We search for the pressure at which the volume per atom of TiRu (CsCl type) reaches 14.612 Å³ within 0.020 Å³, using PET-OMat-S calculations in UPET 0.3.1. The available settings are limited to 0, 1.5, 3 and 4.5 GPa.

We start at 3 GPa and obtain 14.414 Å³. We know that pressure lowers the volume per atom. As the present value is too low, the search continues with 1.5 GPa and obtains 14.515 Å³.

A straight line through the last two runs reaches the target at about 0.1 GPa. The nearest available setting is 0 GPa, which gives 14.620 Å³. With 14.620 Å³ at 0 GPa, the target of 14.612 Å³ is met.